Aim: find the thickness of a film with (10-10) faces at which Zr2AlC (P6_3/mmc) has a surface energy of 2.058 J/m², within 0.007 J/m². Calculations with PET-OMAD-S in UPET. The calculations can be done at 5.7, 8.5, 11.4 and 14.2 Å and at no other settings.

At 11.4 Å the first run gives 2.177 J/m².
The value is above the target, and the direction is not yet known. Second run at 5.7 Å gives 2.061 J/m².
That meets the target 2.058 J/m² within tolerance. Search stopped after two runs.